**Target density for Zr2TaNbN4 (Pmm2), varying the biaxial strain in the (001) plane**

Goal: find the biaxial strain in the (001) plane at which the density of Zr2TaNbN4 (Pmm2) reaches 9.38 g/cm³, within 0.02 g/cm³. Calculations with PBEsol in CP2K 2026.2 answer this. We can run at -1, 0, +1 and +2 %, nothing in between.

First run at 0 % gives 9.52 g/cm³. Stretching a crystal usually lowers its density. With the current value too high, that points to +2 %, which gives 9.26 g/cm³. Drawing a straight line through the last two results puts the target near +1.1 %. Next run at +1 %, the nearest available, gives 9.39 g/cm³. This is within the tolerance, so the search ends.